## Adjustment of pressure for a prescribed lattice parameter a of Ca2ZnN2 (I4/mmm)

For Ca2ZnN2 (I4/mmm), the pressure is to be found at which the lattice parameter a equals 3.49 Å to within 0.01 Å. The question is answered by calculations with PBE, using VASP 6.6.1. No settings other than 0, 4, 8 and 16 GPa were considered in the calculations.

First, a run at 0 GPa is performed, giving 3.60 Å. The next run used 4 GPa, which gave 3.53 Å. This setting was chosen on the side indicated by physics, since pressure usually shortens the lattice parameters and the preceding value was too high. The last two runs, joined by a straight line, place the target at about 6.3 GPa. At 8 GPa, the nearest setting available, 3.48 Å is obtained. The deviation from the target is within the tolerance. The search was therefore closed.